The question here is which strain along [100] under uniaxial stress brings the maximum zone-centre phonon frequency without LO shift of SiGe5 (Imm2) to 402 cm⁻¹ within 1 cm⁻¹, and we address it with LDA in CP2K 2026.2. Runs were possible at -3, -2, -1 and 0 % and at no other settings, which limits the question to these points.

At 0 %, the initial run gives 396 cm⁻¹. With the first run at a limit of the range and its value too low, the search could move in one direction only. It turned next to -1 %, and the result was 399 cm⁻¹. From the last two runs, a linear estimate puts the target at roughly -2.0 %. At -2 %, the closest setting available, the result is 402 cm⁻¹. This meets the target of 402 cm⁻¹ within the tolerance, and the search stops.